## Selection of a crystal from crystals that contain titanium by its density

The question is which of 13 crystals that contain titanium has a density of 4.796 g/cm³, within 0.200 g/cm³. The density is calculated with SevenNet-l3i5+D3(BJ) in SevenNet, one candidate at a time. For each candidate, the mean atomic mass is already known. It is given below.

```json
[
  {"candidate": "ZrTiPb2O6 (P4/mmm)", "mean atomic mass (u)": 64.9},
  {"candidate": "BaTiAl2O6 (R32)", "mean atomic mass (u)": 33.5},
  {"candidate": "Mg3Ti2ZnSi2O12 (P1)", "mean atomic mass (u)": 24.1},
  {"candidate": "ZrHfTi2O8 (P-1)", "mean atomic mass (u)": 41.1},
  {"candidate": "BaSrTi2O6 (Imm2)", "mean atomic mass (u)": 41.7},
  {"candidate": "ZrHf2TiSe8 (I-42m)", "mean atomic mass (u)": 94.0},
  {"candidate": "Na3TiF8 (Cmcm)", "mean atomic mass (u)": 22.4},
  {"candidate": "HfTiSe4 (Pc)", "mean atomic mass (u)": 90.4},
  {"candidate": "Ti3SiO8 (P3m1)", "mean atomic mass (u)": 25.0},
  {"candidate": "HfTiO4 (Cmmm)", "mean atomic mass (u)": 48.4},
  {"candidate": "Mg2TiO4 (P-3m1)", "mean atomic mass (u)": 22.9},
  {"candidate": "Sr2TiPbO6 (I4/m)", "mean atomic mass (u)": 52.6},
  {"candidate": "Ba2HfTiO6 (Pmm2)", "mean atomic mass (u)": 59.7}
]
```

For crystals that contain titanium, earlier results link the mean atomic mass to the density. A higher mean atomic mass mostly means a higher density. Candidates are chosen accordingly.

The first candidate is ZrHfTi2O8. Its density comes out as 5.869 g/cm³. The last result is too high. A crystal with a lower mean atomic mass is next. This is Ti3SiO8, with a mean atomic mass of 25.0 u. It gives 1.832 g/cm³. The target should lie near a mean atomic mass of 36.8 u, by a straight line through the last two results. BaTiAl2O6 has 33.5 u, the nearest value left. The calculation gives 5.177 g/cm³. Outcome: no crystal found. Range expected for the mean atomic mass: 25.0 u to 33.5 u. This range follows from the results so far and the search rule. No untried candidate lies within it. Closest result: 5.177 g/cm³, obtained for BaTiAl2O6. Runs made in total: three runs.